We want the pressure at which the lattice parameter c of Ba2ZrTaO6 (P4/mmm) reaches 8.2082 Å, within 0.0050 Å. PBEsol calculations in GPAW 26.7.0 answer this. Only a fixed set of settings is available: 0, 2.5, 5 and 7.5 GPa.

We start at 0 GPa. The result is 8.2801 Å. Our current result is too high. Because pressure usually shortens the lattice parameters, we choose 5 GPa next. That run gives 8.2051 Å. That is close enough to 8.2082 Å, and we stop here after two runs.